### A target Debye temperature among crystals of space group P-43m that contain germanium

Here the question is which of 13 crystals of space group P-43m that contain germanium has a Debye temperature of 371.9 K, within 10.0 K. To answer it, I calculate the Debye temperature with PET-OMAD-S in UPET 0.3.1, one crystal at a time. For every candidate I already know the mean atomic mass, as the following table shows.

\begin{tabular}{lr}
\hline
candidate & mean atomic mass (u) \\
\hline
Si3Ge4Sn & 61.69 \\
Hf4Ni4GeSn3 & 114.79 \\
Ge5Sn3 & 89.91 \\
SiGe4Sn3 & 84.34 \\
GeC7 & 19.59 \\
Ge7Sn & 78.39 \\
Ni4Si5Ge3 & 49.42 \\
Si4GeSn3 & 67.64 \\
Ge5C3 & 49.90 \\
CaMg7Ge4 & 41.73 \\
Li4Al4SiGe3 & 31.81 \\
Si5Ge3 & 44.79 \\
GeSn4C3 & 72.94 \\
\hline
\end{tabular}

Among crystals of space group P-43m that contain germanium, a higher mean atomic mass mostly goes with a lower Debye temperature, as earlier results show. This tells me which candidate to try.

The first candidate is Ge5Sn3. Its Debye temperature comes out as 237.0 K. To bring the value up, I go to a crystal with a lower mean atomic mass: Ge7Sn (78.39 u). It gives 286.6 K. A straight line through the last two results puts the target at a mean atomic mass of about 58.58 u. Of the crystals left, Si3Ge4Sn comes nearest, with 61.69 u, and it gives 321.2 K. The linear estimate from the last two results is a mean atomic mass of about 37.22 u. Among the remaining crystals, CaMg7Ge4 with 41.73 u is nearest, and its result is 377.4 K. This candidate is the one I wanted, found after four runs.